Which biaxial strain in the (0001) plane brings the volume per atom of Ga3In2P5 (R3m) to 22.3 Å³, within 0.1 Å³, can be answered with PET-OMat-S calculations in UPET, and that is what was done here. We can run the calculation at -2.25, -1.5, -0.75 and 0 % and at no other setting.

At 0 %, the first result is 23.1 Å³.

The value so far is too high, and since stretching a crystal usually gives it more volume, the next setting to try is -1.5 %, which gives 22.6 Å³.

A straight line through the last two runs reaches the target at about -2.40 %. The nearest available setting is -2.25 %, which gives 22.3 Å³.

That falls within the tolerance, so no further runs are needed.